## The mean nearest-neighbour distance of Y2Ti2O7 (Fd-3m) and the biaxial strain in the (111) plane needed to reach a given value

For Y2Ti2O7 (Fd-3m), we look for the biaxial strain in the (111) plane that brings the mean nearest-neighbour distance to 1.9961 Å, allowing a deviation of 0.0010 Å, and we do so by running PBEsol calculations in the unnamed plane-wave code. The calculations, however, can be carried out only at -1.6, -0.8, 0, +0.8 and +1.6 %, so any answer has to come from among these settings.

Our first run is made at -0.8 % and returns 2.0038 Å.

So far the result is too high. Physics tells us that stretching a crystal usually moves its atoms apart, and following that hint we move to -1.6 %, where the value comes out at 1.9956 Å. Since this is within the tolerance of the target, the search ends at this point.